Target: a band gap of 2.844 eV, within 0.080 eV, among 11 crystals that contain phosphorus. Method: rev-vdW-DF2 in VASP, one candidate per run. For each candidate, the table lists the formation energy obtained in earlier calculations.

| candidate | formation energy (eV/atom) |
|---|---|
| SiP (Cmc2_1) | -0.14 |
| In2B4P3N3 (P3m1) | 0.41 |
| Al2PBr (P-6m2) | -0.29 |
| B8PN7 (Fmm2) | -0.93 |
| AlB3P2N2 (Cm) | -0.52 |
| GaB3P2N2 (R3m) | -0.43 |
| RuWP2Cl2 (P-6m2) | -0.13 |
| Co2P2Se3S3 (R3) | -0.29 |
| NbPb3PO8 (R3m) | -2.04 |
| AlSiPS (P3m1) | -0.58 |
| PdP6H12O4 (C2/m) | -0.44 |

For crystals that contain phosphorus, earlier results suggest that the formation energy and the band gap mostly move in opposite directions. Candidates with a higher formation energy are therefore expected to have a smaller band gap. Starting with B8PN7, the calculated band gap is 2.083 eV. The value is too low, so the search turns to a lower formation energy: NbPb3PO8, at -2.04 eV/atom, gives 2.843 eV. That is within the tolerance, so this is the crystal the search was meant to find.